**Screening films with (0001) faces for a chosen work function**

Which of 12 films with (0001) faces has a work function of 3.74 eV, within 0.04 eV? To answer this, we calculate the work function of one candidate after another with PBEsol in Quantum ESPRESSO.

The mean nearest-neighbour distance of each candidate is known from earlier calculations and is listed in the following table.

| candidate | crystal structure | film | mean nearest-neighbour distance (Å) |
|---|---|---|---|
| Mo6SiSn(0001) | – | 9 Å, Si at the surface | 2.64 |
| Ni3Sn(0001) | P6_3/mmc | 4.2 Å | 2.47 |
| In2Ag(0001) | – | 7 Å, In at the surface | 2.85 |
| Tc(0001) | hcp | 8.8 Å | 2.57 |
| Zr3CN(0001) | R-3 | 21.1 Å | 2.23 |
| Ti3Ag(0001) | P6_3/mmc | 9.6 Å | 2.80 |
| Pb(0001) | hcp | 14.6 Å | 3.41 |
| Cu3Sn(0001) | P6_3/mmc | 8.5 Å | 2.60 |
| Cu2Ag(0001) | – | 7 Å, Cu at the surface | 2.66 |
| Sc2Se2O(0001) | – | 7 Å, Se at the surface | 2.39 |
| Te(0001) | P3_121 | 10.0 Å | 2.81 |
| Mo3Sn(0001) | – | 9 Å, Sn at the surface | 2.66 |

Earlier results for films with (0001) faces show that those with a larger mean nearest-neighbour distance mostly have a smaller work function. This guides the choice of the next candidate.

For Zr3CN(0001), the first candidate, the work function is found to be 4.67 eV.

The value lies above the target, which points to a crystal with a larger mean nearest-neighbour distance. For In2Ag(0001), with 2.85 Å, the result is 3.74 eV.

This meets the requirement, and the search is complete after two runs.